For Ge2Sb2Te5 (P-3m1), we search for the strain along [11-20] under uniaxial stress that brings the transverse strain to -0.6 % within 0.1 %. Each run is a rev-vdW-DF2 calculation in VASP. The choice is limited to -2, -1, +1 and +2 %. Runs at other settings are not possible.

At +1 %, the first calculation gives -0.3 %.

The result so far is too high, and a crystal that is stretched in one direction usually shrinks across it. On that basis the search continues with +2 %, which returns -0.6 %. The result lies within the tolerance, which completes the search after two runs.